The question for HfPt2SnSe8 (P2/m) is which biaxial strain in the (001) plane puts its in-plane stress at 1.1 GPa, allowing 0.2 GPa either way. We find out with r2SCAN+rVV10 calculations in VASP 6.6.1. The settings available for the runs were -1.5, -0.75, +0.75 and +1.5 %, and no others.

We start at +1.5 %, which gives 2.0 GPa.
The value so far is too high. Since more stretching needs more tensile stress, the next setting should lie on the side that corrects this, so we try +0.75 %, which gives 1.0 GPa.
The result is within the tolerance, so the search is complete after two runs in total.